## Searching crystals of space group R3m for a given minimum direct gap

Aim: among 12 crystals of space group R3m, find one with a minimum direct gap of 1.611 eV, within 0.090 eV. Candidates are calculated one by one with HSE03 in the unnamed plane-wave code. Relaxation of the structures was done first, with PBE.

Below are the candidates and their already known mean atomic mass.

```
candidate,mean atomic mass (u)
B4P3N,18.77
Ga5As2P3,59.14
Sc3AlInN5,34.67
Sc3AlGaN5,30.16
SnC,65.36
ZnAlInO4,38.74
Mg2ZnGeO4,31.33
Al2In3As5,77.30
AlInP2,50.94
Sn4PbTe2S3,103.34
Mg2ZnCdO4,36.30
Al2In3N5,46.85
```

In earlier results for crystals of space group R3m, the minimum direct gap was mostly smaller where the mean atomic mass was higher. This rule, limited to crystals of space group R3m, informs the selection.

Starting with Sc3AlInN5, the result is 2.685 eV.

Too high. The next candidate should have a higher mean atomic mass, so Ga5As2P3 (59.14 u) is tried. It gives 1.584 eV.

This is the crystal in question, and the search ends.